The question is at which biaxial strain in the (0001) plane the strain normal to the plane of SrMg2Sb2 (P-3m1) reaches -0.63 %, within 0.10 %. It is answered by calculations with PBEsol in VASP. At settings other than -2, -1, +1 and +2 %, no runs could be done.

A first run is made at -2 %. It gives 1.33 %. It is known that a crystal that is stretched in a plane usually gets thinner across it. With the current value too high, the search therefore moves to -1 %, where the result is 0.67 %. A linear estimate from the last two results places the target near +1.0 %. The run is made at +1 %, the closest available setting, and yields -0.67 %. This result is close enough to the target of -0.63 %, so the search stops here, after three runs in total.